The question addressed is which of 11 point defects in crystals that contain sulfur has a change in volume per atom of 1.03 %, within 0.20 %. The change in volume per atom is calculated one candidate at a time with rVV10 in the unnamed plane-wave code. Earlier calculations provide the distance to the site's neighbours of every candidate, as shown below.

```
candidate	crystal structure	defect	mean distance to neighbours (Å)
Sn2SeS	Pmn2_1	25% Al	2.427
Hf2SnSe3S3	P3m1	Pb-doped, cell of 36 atoms	2.730
WMoTe3S	P3m1	Hf-doped, cell of 24 atoms	2.712
Ta2W2Te3Se2S3	P3m1	12.5% Bi	2.963
W2Mo2TeS7	P3m1	N-doped, cell of 36 atoms	2.032
ZrWTe2S2	P-6m2	Se-doped, cell of 24 atoms	2.586
SiS2	CdI2 type	Nb-doped, cell of 27 atoms	2.481
TiMoSe2S2	P3m1	F-doped, cell of 24 atoms	2.298
PdS2	Pbca	Br-doped, cell of 24 atoms	2.663
TaS2	R-3m	O-doped, cell of 24 atoms	2.109
WS2	P6_3/mmc	Se-doped, cell of 24 atoms	2.567
```

Earlier results for point defects in crystals that contain sulfur show that those with a larger distance to the site's neighbours mostly have a larger change in volume per atom. This trend is used to guide the choice of candidates.

A first calculation was made for Sn2SeS with 25% Al, giving -2.48 %.

To bring the result up, a candidate with a larger distance to the site's neighbours is needed. The next calculation is for Ta2W2Te3Se2S3 with 12.5% Bi, with a distance to the site's neighbours of 2.963 Å, and gives 1.64 %.

Since the result was too high, Pb-doped Hf2SnSe3S3 was chosen next for its smaller distance to the site's neighbours of 2.730 Å. A value of 0.88 % was obtained.

Since this crystal meets the target, it is taken as the result of the search, which required three runs.